The question is at which share of Te replaced by S the volume per atom of Bi2Sb2Te3Se3 (Cm) reaches 29.65 Å³, within 0.20 Å³. I answered it with calculations using PET-MAD-S 1.6+D3(BJ) in UPET 0.3.1. Keep in mind that calculations could only be done for 0, 33.3, 66.7 and 100 %.

First try: 66.7 %, which gives 28.09 Å³.

That is too low, and one run doesn't show which way to go, so the second run is at 33.3 %. It gives 29.79 Å³.

That matches 29.65 Å³ within tolerance, so the search is done.

By interpolation between the runs, the setting for exactly 29.65 Å³ is near 36.1 %.